The question addressed is at which biaxial strain in the (110) plane the mean nearest-neighbour distance of InBi (zinc blende) comes to 2.939 Å, within 0.002 Å. It is answered with PBE calculations in GPAW. No settings other than -2.4, -1.6, -0.8 and 0 % can be used for runs.

The first run, at −0.8 %, gives 2.946 Å.

The value obtained so far is too high. Since stretching a crystal usually moves its atoms apart, −1.6 % was run next, and 2.934 Å was obtained. Between the adjacent settings −1.6 % and −0.8 % the result passes 2.939 Å, but neither run is within the tolerance. The search therefore ends with no setting found. 2.934 Å, for −1.6 %, is the closest value, and a straight line between the two results reaches 2.939 Å at about −1.27 %.